**Which of the crystals that contain antimony has the wanted minimum direct gap**

Which of 10 crystals that contain antimony has a minimum direct gap of 1.7 eV, within 0.1 eV? Candidates are calculated one by one with LAK in VASP. All crystals were relaxed with PBEsol first. Each candidate comes with a known mean atomic mass, as follows:

| candidate | structure | mean atomic mass (u) |
|---|---|---|
| TaNb2SbO10 | P4mm | 46.3 |
| CsSbO2 | C2/c | 71.7 |
| NbPb2SbO6 | Pmm2 | 72.5 |
| B3BiSbAs | P3m1 | 73.0 |
| Al2Ga4SbP5 | Pm | 50.8 |
| AlIn2SbAs2 | P3m1 | 88.0 |
| Ga3SbAs2 | P3m1 | 80.1 |
| AlIn2SbP2 | P3m1 | 73.4 |
| Al4SbAs2P | Amm2 | 51.3 |
| GaIn2Sb3 | I-4m2 | 110.8 |

In earlier results on crystals that contain antimony, mean atomic masses and minimum direct gaps mostly move in opposite directions: a higher mean atomic mass, a smaller minimum direct gap. That guides the choice.

The first candidate is Al4SbAs2P. Its minimum direct gap comes out as 1.3 eV. The last result is below the target, so the search moves to a lower mean atomic mass. TaNb2SbO10, with 46.3 u, gives 1.6 eV. The search ends here, after two runs. This crystal is the one sought.